The question was which pressure gave Mg3BiAs (Cmme) a mean nearest-neighbour distance of 2.685 Å, within 0.005 Å. It was answered with calculations using PBE in VASP. The set of settings at which runs could be made was restricted to 0, 1, 2 and 4 GPa.

At 0 GPa, the first run gave 2.734 Å. The current value was too high, and pressure usually brings the atoms closer together. Accordingly, 1 GPa was chosen as the next setting. Its run gave 2.709 Å.

A straight line through the last two runs reached the target at about 2.0 GPa. The nearest setting available was 2 GPa, which gave 2.688 Å. This value was accepted as within the tolerance, which ended the search.